### Finding a crystal with a set maximum zone-centre phonon frequency without LO shift among crystals of space group P3m1

Which of 12 crystals of space group P3m1 has a maximum zone-centre phonon frequency without LO shift of 624 cm⁻¹, within 20 cm⁻¹? To answer this, the maximum zone-centre phonon frequency without LO shift was calculated one candidate at a time using PET-MAD-S 1.6 in UPET. Earlier calculations provide the bulk modulus of all the candidates, and these values are collected in the following table.

| candidate | bulk modulus (GPa) |
|---|---|
| Cd2HgTe2Se | 41 |
| Al3SbPN | 80 |
| ZnSiBi2 | 42 |
| NbWSiC | 241 |
| Ti3Al2WC2 | 148 |
| Zn2Cd3HgS6 | 62 |
| HfTi4NbC6 | 246 |
| Zr3Mo3C2N4 | 260 |
| Si4Ge7Sn | 68 |
| Sc3AlIn2N6 | 145 |
| Ta2NbSiC4 | 212 |
| Cd3TeSeS | 46 |

The choice of candidates was guided by earlier results for crystals of space group P3m1, which show that those with a higher bulk modulus mostly have a higher maximum zone-centre phonon frequency without LO shift as well. The first candidate is Cd2HgTe2Se, whose maximum zone-centre phonon frequency without LO shift comes out as 171 cm⁻¹. As this is too low, a crystal with a higher bulk modulus was needed, so Ta2NbSiC4 (bulk modulus of 212 GPa) came next and gave 789 cm⁻¹. A linear estimate from the last two results places the target near a bulk modulus of 166 GPa. Among the candidates left, Ti3Al2WC2 is closest at 148 GPa, and its result is 633 cm⁻¹. As this falls within the allowed deviation from 624 cm⁻¹, this crystal is the one that was sought, and the search stopped here.